The study seeks the share of S replaced by As at which MoTeS (R3m) has a lattice parameter c of 19.6379 Å, within 0.0300 Å. We run r2SCAN+rVV10 in the unnamed code to find it. Runs are available at 0, 8.33, 14.29 and 25 % and at no other setting.

We start at 25 % and obtain 19.0140 Å. Because the first run sits at an extreme setting and falls short of the target, every remaining candidate lies on one side of it. The next run uses 8.33 % and yields 19.3237 Å.

The value moves toward the target without reaching it, so the next run goes further, to 0 %, and yields 19.6423 Å. The value is close enough to the target, so the search concludes after three runs. An interpolation between the runs places exactly 19.6379 Å at about 0.12 %.